The maximum zone-centre phonon frequency without LO shift of CO2 (rutile) is to be brought to 2368.4 cm⁻¹, within 0.4 cm⁻¹, by adjusting the pressure. All runs use r2SCAN+rVV10 in the unnamed code. The admissible settings are limited to 0, 1, 2 and 4 GPa.

The search begins at 4 GPa, which gives 2374.1 cm⁻¹. An extreme setting was used for the first run, and the resulting value exceeded the target. The remaining settings all lie on one side of it. Of these, 2 GPa came next and gave 2369.2 cm⁻¹. The change was in the right direction but insufficient. Continuing to 1 GPa yields 2367.2 cm⁻¹. No available setting meets the tolerance. The target of 2368.4 cm⁻¹ lies between the results for 1 GPa and 2 GPa, which are neighbouring settings, yet neither result is close enough. The nearest is 2 GPa, with 2369.2 cm⁻¹. Linear interpolation between the two results reaches the target at about 1.6 GPa.